Finding the biaxial strain in the (001) plane that gives Ni3Cu2AuSn2 (Pm) the wanted strain normal to the plane

For Ni3Cu2AuSn2 (Pm), the aim was to find the biaxial strain in the (001) plane at which the strain normal to the plane reaches 4.932 %, to within 0.400 %. The calculations were made with PET-OMat-S in UPET 0.3.1. As it stands, we can compute results at -2.4, -1.2, +1.2 and +2.4 % and at no other settings.

At −1.2 %, the first calculation gave 2.300 %. It is known that a crystal that is stretched in a plane usually gets thinner across it. As the value was too low, the next run used −2.4 %, and the result was 5.118 %. With this result the target is met within the tolerance, after two runs. If one interpolates between the runs, a value of exactly 4.932 % corresponds to about −2.32 %.